A target ionisation energy among films with (100) faces that contain phosphorus

Which of 12 films with (100) faces that contain phosphorus reaches an ionisation energy of 5.22 eV, within 0.04 eV? We answer this with PBEsol in VASP, calculating one candidate at a time. From earlier calculations, the band gap of every candidate is known:

| candidate | crystal structure | film | band gap (eV) |
|---|---|---|---|
| B3P2N(100) | Imm2 | 7.5 Å | 0.833 |
| Al3Ga2As4P(100) | I-4m2 | 8.0 Å | 0.981 |
| Al3As2P(100) | I-4m2 | 7.9 Å | 1.076 |
| AlGa2As2P(100) | I-4m2 | 7.9 Å | 0.998 |
| Ga5SbP4(100) | I-4m2 | 7.9 Å | 0.471 |
| Y3P3S2O10(100) | – | 10 Å, S at the surface | 2.799 |
| Ga3In3As5P(100) | – | 12 Å, P at the surface | 0.917 |
| Ga2In3P5(100) | C2 | 18.0 Å | 1.116 |
| Ga3AsP2(100) | I-4m2 | 3.9 Å | 1.686 |
| LiZnPS4(100) | I-4 | 11.4 Å | 2.568 |
| ThHfAg2P2O2(100) | – | 8 Å, Hf at the surface | 0.230 |
| AlIn2P3(100) | I-4m2 | 8.1 Å | 1.197 |

Among films with (100) faces that contain phosphorus, a larger band gap mostly goes with a higher ionisation energy, according to earlier results. The search uses this to pick candidates. For AlIn2P3(100), the first candidate, the calculation yields 5.35 eV. Too high, so we choose AlGa2As2P(100), whose band gap is smaller at 0.998 eV. Its result is 5.20 eV. This is the crystal the search looks for, so the search stops.